# Which biaxial strain in its plane gives SnS (single layer) the wanted film height

We searched for the biaxial strain in its plane that gave SnS (single layer) a film height of 2.802 Å, within 0.010 Å. The calculations used LDA in the unnamed plane-wave code. We could run the calculations at -1.5, 0, +1.5 and +3 % and at no other settings.

The first run was at +3 %. It gave 2.752 Å. The first run sat at the edge of the available settings, and its value came out too low. That left one side to search. 0 % came next and gave 2.861 Å.

A linear estimate put the target at about +1.6 %. The next run used +1.5 %, the nearest setting. Result: 2.796 Å. This was within the tolerance. The search stopped.